### Selection from crystals with the wurtzite structure by minimum direct gap

Which of 11 crystals with the wurtzite structure has a minimum direct gap of 3.19 eV, within 0.10 eV, is examined here with HSE06+D3(BJ) in VASP 6.6.1, the minimum direct gap being calculated for one candidate at a time. Prior to these calculations, the structures were relaxed with PBEsol.

The following table gives the mean atomic mass of every candidate, which is known in advance.

\begin{tabular}{lr}
\hline
candidate & mean atomic mass (u) \\
\hline
CdSe & 96 \\
ZnO & 41 \\
MgSe & 52 \\
CdO & 64 \\
AlSb & 74 \\
InAs & 95 \\
BeTe & 68 \\
GaN & 42 \\
CdS & 72 \\
ZnSe & 72 \\
AlP & 29 \\
\hline
\end{tabular}

Among crystals with the wurtzite structure, a higher mean atomic mass has been found in earlier results to go mostly with a smaller minimum direct gap, and the selection was guided accordingly.

1. Calculation of ZnSe as the first candidate yields 2.55 eV.
2. To raise the result, a crystal with a lower mean atomic mass is selected: CdO (64 u). Its calculation yields 1.12 eV.
3. The result for CdO moved away from the target, contrary to the rule of thumb, so the mean atomic mass alone does not decide the outcome. The search is nevertheless continued. To raise the result, a crystal with a lower mean atomic mass is selected: AlP (29 u). Its calculation yields 3.25 eV.

The search ends with AlP, whose value of 3.25 eV satisfies the target, after three runs.